Setting the band gap of SiC (zinc blende) by varying the thickness of a hydrogen-capped film with (110) faces

Our question concerns SiC (zinc blende): which thickness of a hydrogen-capped film with (110) faces yields a band gap of 2.39 eV within 0.04 eV? We proceed by running r2SCAN calculations in VASP 6.6.1. Note for reference: the atomic positions and cells were relaxed with PBE before these calculations were run. Since calculations could be done at 6.2, 9.3, 12.4 and 15.5 Å only, the question must be answered among these values.

The first run, at 15.5 Å, gives 2.06 eV. The first run used a setting at the end of the available range, and its result was too low. Only settings on one side therefore remain, and the next to try is 9.3 Å, which gives 2.41 eV. The result is therefore acceptable and no further runs are needed.